Here's the question: at which biaxial strain in the (0001) plane does the density of MoTeSe (P-3m1) reach 8.11 g/cm³, to within 0.02 g/cm³? We answer it with PBE+D3(BJ) calculations in VASP. Here the choice is fixed in advance: a run is possible at -3.6, -2.4, -1.2 and 0 % and at no other setting.

First we try 0 %, which gives 7.65 g/cm³. With the value too low, and given that stretching a crystal usually lowers its density, the next setting to try is -2.4 %. It gives 7.95 g/cm³.

A straight line through the last two runs hits the target at about -3.7 %. The nearest available setting is -3.6 %, and there we get 8.10 g/cm³. That is within the tolerance, so we stop.